Target: a mean nearest-neighbour distance of 2.059 Å for Ta2Mn2O7 (Fd-3m), within 0.001 Å. Setting: biaxial strain in the (001) plane. Method: SevenNet-l3i5 in SevenNet. Calculations are available only at -0.8, 0, +0.8 and +1.6 %.

We start at 0 %. This gives 2.050 Å. So far the value is too low. The next setting is +1.6 %, chosen because stretching a crystal usually moves its atoms apart. It gives 2.059 Å. This is within the tolerance of the target, so the search stops.